Selecting from crystals that contain nitrogen by effective hole mass

Aim of this series: pick out, from 12 crystals that contain nitrogen, a crystal with an effective hole mass of 1.048 mₑ within 0.050 mₑ, calculating one candidate at a time with rev-vdW-DF2 in CP2K. Geometry: relaxed with r2SCAN prior to the calculations recorded here. The table below records the minimum direct gap of the candidates, taken from earlier calculations.

```
candidate   structure  minimum direct gap (eV)
Hf3Si3N8           R3                     2.80
Si5GeN8            Pm                     4.26
Sc3AlInN5         R3m                     1.62
AlGa4BN6         P3m1                     2.41
Al5BN6           P3m1                     4.23
Sc3InN4          C2/c                     1.13
Hf3N2O3          Cmcm                     3.58
Sc5InN6            Cm                     1.82
Na3BN2         P2_1/c                     1.84
ScInN2           Pmmn                     1.93
Sc3Al2InN6         C2                     1.72
Zr3Si3N8           R3                     2.42
```

The next candidate was chosen using earlier results for crystals that contain nitrogen, in which a larger minimum direct gap mostly came with a larger effective hole mass.

A first calculation on Al5BN6 gave an effective hole mass of 0.830 mₑ.

Since the value was too low, the next candidate needed a larger minimum direct gap. Si5GeN8, at 4.26 eV, was run and gave 1.042 mₑ.

The value fell within the tolerance, so the search ended with this crystal.